Films with (11-20) faces that contain sulfur: search for a crystal with the required ionisation energy

This record covers a search among 8 films with (11-20) faces that contain sulfur for an ionisation energy of 5.50 eV within 0.07 eV. The ionisation energy of each candidate was calculated individually, using HSE06@PBE in GPAW 26.7.0. The crystal structures had been relaxed with PBEsol beforehand.

The band gap of each candidate was already known from earlier calculations and is listed below.

| candidate | crystal structure | film | band gap (eV) |
|---|---|---|---|
| Al2CS(11-20) | P3m1 | 6.9 Å | 2.431 |
| CdPbS2(11-20) | R-3m | 8.0 Å | 2.021 |
| Zn4TeSe2S(11-20) | P3m1 | 10.0 Å | 2.541 |
| MgCdSeS(11-20) | – | 8 Å, Se at the surface | 2.962 |
| MgPbSeS(11-20) | R3m | 6.0 Å | 1.502 |
| MgZn2CdS4(11-20) | P3m1 | 9.8 Å | 3.365 |
| SnPbSeS(11-20) | R3m | 6.3 Å | 0.630 |
| Mg2SeS(11-20) | R-3m | 9.4 Å | 2.054 |

Previous results for films with (11-20) faces that contain sulfur had shown that a larger band gap was mostly accompanied by a higher ionisation energy, and the next pick was based on this.

A first calculation for MgZn2CdS4(11-20) returned 6.72 eV. To bring the value down, a smaller band gap was needed. CdPbS2(11-20), at 2.021 eV, was calculated and returned 5.32 eV. A straight-line estimate through the two latest results pointed to a band gap near 2.194 eV. Among the candidates left, Mg2SeS(11-20) (2.054 eV) was closest. Its result was 5.49 eV. The requirement was met, and no further crystals were examined.